At which strain along [001] under uniaxial stress does the density of K2MgHfO4 (C2/m) reach 5.16 g/cm³, within 0.01 g/cm³? We answer this with PBE calculations in SIESTA 5.4.2. The available settings are -2, -1, 0, +1 and +2 %, and no others can be used for a run.

The starting run at 0 % comes out at 5.10 g/cm³. So far the result is too low. We know that stretching a crystal usually lowers its density, and this tells us which side to move to. The next setting is -1 %, and it gives 5.13 g/cm³. The linear estimate from the two latest results is about -2.0 %. The closest setting to that is -2 %, which gives 5.16 g/cm³. This matches the target of 5.16 g/cm³ within the tolerance, so the search stops after three runs.